### Crystals of four elements screened for a prescribed Young's modulus

Among 14 crystals of four elements, the one with a Young's modulus of 258.5 GPa, within 10.0 GPa, is sought. The Young's modulus is calculated with PET-OMAD-S in UPET for one candidate at a time.

Below, each candidate is listed with its volume per atom from earlier calculations.

```
candidate,structure,volume per atom (Å³)
TaW2MoN4,P3m1,11.9
MgZnW2N4,Imm2,9.7
Li3In2CoO6,C2/m,10.0
HfMoCN,P-3m1,11.1
Cs3Rb2I3Br2,I4/mmm,49.3
Zn2CdTeSe2,P3m1,26.1
B6SbP2N3,P31m,9.6
W2MoSi4Ge2,Cm,13.9
Sr2Zn4InTl,R-3m,22.1
GeSn4PbSe6,C2/m,25.9
Hf3Ti2SiC6,P31m,13.1
Al2In2SbAs3,Fmm2,26.9
Nb2Cd3SbP3,R3m,22.8
NbAlAgRu,F-43m,15.5
```

Candidates are selected using a trend found in earlier results for crystals of four elements: those with a larger volume per atom mostly have a lower Young's modulus.

As the first candidate, Sr2Zn4InTl is calculated, and its Young's modulus comes out as 42.2 GPa. This result is below the target, so a crystal with a smaller volume per atom is taken next: B6SbP2N3, whose volume per atom is 9.6 Å³. It gives 258.4 GPa. The target is thereby met within the tolerance, and this crystal is taken as the one looked for.